## Matching a given ionisation energy among films with (100) faces

The aim is to find which of 14 films with (100) faces has an ionisation energy of 7.027 eV, within 0.100 eV. The ionisation energy is calculated for one candidate at a time with PBE in VASP 6.6.1.

The table below lists the mean nearest-neighbour distance of each candidate as obtained in earlier calculations.

| candidate | crystal structure | film | mean nearest-neighbour distance (Å) |
|---|---|---|---|
| BaCdSbF(100) | P4/nmm | 7.0 Å | 2.7149 |
| In2SbAs(100) | Pmn2_1 | 4.5 Å | 2.6877 |
| Cd5Te2S3(100) | I-4m2 | 6.6 Å | 2.6142 |
| Mg5ZnO6(100) | C2/m | 6.4 Å | 2.1148 |
| SnSiO4(100) | P-42_1m | 4.5 Å | 1.7020 |
| Al2Ga3Sb5(100) | I-4m2 | 8.8 Å | 2.6815 |
| Zr3Hf2O10(100) | – | 9 Å, Hf at the surface | 2.0579 |
| ZrO2(100) | Pca2_1 | 10.6 Å | 2.0252 |
| NaTaO3(100) | Cmcm | 10.8 Å | 1.9785 |
| Pd2TeSe3(100) | P2_1 | 6.1 Å | 2.4326 |
| Mg2ZnO3(100) | C2/m | 19.2 Å | 2.1229 |
| GaIn4As3P2(100) | Imm2 | 8.5 Å | 2.5582 |
| SrSnO3(100) | Pnma | 8.7 Å | 2.1308 |
| TiSiO4(100) | Cmmm | 6.3 Å | 1.7638 |

Among films with (100) faces, earlier calculations indicate that those with a larger mean nearest-neighbour distance generally have a lower ionisation energy, and the selection was made on this basis.

The first candidate is TiSiO4(100), with a calculated ionisation energy of 7.765 eV. This result is too high, so a crystal with a larger mean nearest-neighbour distance is taken next: NaTaO3(100), with 1.9785 Å. It gives 7.021 eV. Its value lies within the tolerance, and it is thus the crystal sought.